Here is the search for a density of 5.359 g/cm³, within 0.080 g/cm³, among 11 crystals that contain phosphorus. The density was calculated for one candidate at a time, with GFN1-xTB in tblite 0.8.0. We already have the mean atomic mass for all of them, as listed here.

| candidate | structure | mean atomic mass (u) |
|---|---|---|
| Al2Ga4As3P3 | Pm | 54.21 |
| AlIn4P5 | R3m | 64.11 |
| AlGa2P3 | P3m1 | 43.23 |
| In4As3P | Cm | 89.38 |
| Ga3InAs2P2 | Cm | 66.97 |
| Al2InBP4 | P3m1 | 37.94 |
| Al4AsP3 | P-43m | 34.47 |
| Al5As2P3 | R3m | 37.77 |
| In7As3P4 | R3m | 82.31 |
| Al2Ga4As3P3 | C2 | 54.21 |
| Ga3In2P5 | R3m | 59.37 |

Among crystals that contain phosphorus, a higher mean atomic mass usually goes with a higher density, at least in earlier results. That steered which candidates I picked.

1. The first candidate was Al2Ga4As3P3 (Pm), with a density of 3.982 g/cm³.
2. The value falls short, which calls for a higher mean atomic mass. In4As3P, with 89.38 u, gave 5.371 g/cm³.

This crystal fits the target, so no further candidates needed checking.